**The strain along [010] under uniaxial stress at which FePd2Pt (Pmmm) reaches a target uniaxial stress**

The question here is which strain along [010] under uniaxial stress sets the uniaxial stress of FePd2Pt (Pmmm) to 0.86 GPa, within 0.20 GPa, and we answer it with EAM calculations in LAMMPS. Calculations are possible at -1.6, -0.8, +0.8 and +1.6 % and at no intermediate or further settings.

The first run, at +1.6 %, gives 1.92 GPa. So far the result is too high, and more stretching needs more tensile stress. The search therefore continues with -0.8 % and obtains -0.90 GPa. The last two runs, joined by a straight line, point to about +0.70 %. At +0.8 %, the nearest available setting, the result is 0.94 GPa. The value falls within the tolerance, and the search concludes here.